I go through 12 crystals that contain magnesium one by one, calculating the maximum zone-centre phonon frequency without LO shift with r2SCAN in GPAW, until one is within 7 cm⁻¹ of 222 cm⁻¹. Table of mean nearest-neighbour distance for the candidates, taken from earlier calculations:

| candidate | mean nearest-neighbour distance (Å) |
|---|---|
| MgZnSeS (P3m1) | 2.429 |
| MgAg (Cmcm) | 2.828 |
| Mg3P2 (P-3m1) | 2.583 |
| MgNiBi (half-Heusler) | 2.684 |
| LiMg2Pt (Heusler) | 2.769 |
| Li2MgCd (F-43m) | 2.925 |
| Mg2AlAgSe4 (I-42m) | 2.475 |
| MgIn3 (Cu3Au type) | 3.238 |
| Mg3HgSe2S2 (P3m1) | 2.505 |
| LiMgHg (half-Heusler) | 2.747 |
| Mg2Sb (antifluorite) | 2.971 |
| Mg2Sn (antifluorite) | 2.926 |

In earlier results for crystals that contain magnesium, mean nearest-neighbour distances and maximum zone-centre phonon frequencies without LO shift mostly move in opposite directions, a larger mean nearest-neighbour distance with a lower maximum zone-centre phonon frequency without LO shift. That guides which candidate I try.

First candidate: MgNiBi. Its maximum zone-centre phonon frequency without LO shift comes out as 230 cm⁻¹. The result is too high. Next is LiMgHg, with a mean nearest-neighbour distance of 2.747 Å, which is larger. It gives 372 cm⁻¹. Against the rule of thumb, LiMgHg takes me further from the target. The mean nearest-neighbour distance alone does not decide it, and I go on. Since the value is too high, I pick MgIn3, whose mean nearest-neighbour distance is larger at 3.238 Å. Result: 166 cm⁻¹. Below target, so I go to Mg2Sb, with a smaller mean nearest-neighbour distance of 2.971 Å, and get 185 cm⁻¹. Too low. I switch to a smaller mean nearest-neighbour distance, choosing MgAg at 2.828 Å: 225 cm⁻¹. That is the one. I stop here.